# Finding the right band gap among crystals of three elements

Which of 8 crystals of three elements has a band gap of 5.31 eV, to within 0.20 eV? To find out, the band gap is calculated for one candidate at a time with r2SCAN in GPAW.

Previous calculations supply the mean nearest-neighbour distance of all the candidates, gathered in the table below.

```
candidate	structure	mean nearest-neighbour distance (Å)
ZrSnO3	cubic perovskite	2.24
Ta3WSe8	Cmmm	2.52
MgCN2	R-3m	1.47
MgAuSn	half-Heusler	2.79
BaCO3	R3m	1.58
Rh3Pb2Te2	R-3m	2.70
CsLiI2	P-3m1	3.31
LiMg2Pd	Heusler	2.80
```

Among crystals of three elements, a larger mean nearest-neighbour distance has usually gone together with a smaller band gap. That pattern steers the search.

Beginning with Rh3Pb2Te2, we obtain a band gap of 0.00 eV.

To bring the value up, the next choice has a smaller mean nearest-neighbour distance: BaCO3, at 1.58 Å, giving 5.19 eV.

This is the crystal being sought, so the search ends here.